The question is at which strain along [0001] under uniaxial stress the volume per atom of MgFeO3 (R-3) reaches 9.429 Å³, within 0.010 Å³, and PBEsol calculations in Quantum ESPRESSO 7.5 are used to find it. Runs are only possible at -2, -1, 0, +1 and +2 %, so the answer has to come from one of those settings.

At 0 %, the first result is 9.406 Å³.

At this point the result is too low. We know that stretching a crystal usually gives it more volume, so the search moves to +1 %, and that run gives 9.455 Å³.

The target of 9.429 Å³ lies between the results for 0 % and +1 %, which are neighbouring settings, but neither result is within the tolerance. The closest is 0 % at 9.406 Å³, and a straight line between the two results would reach the target at about +0.5 %.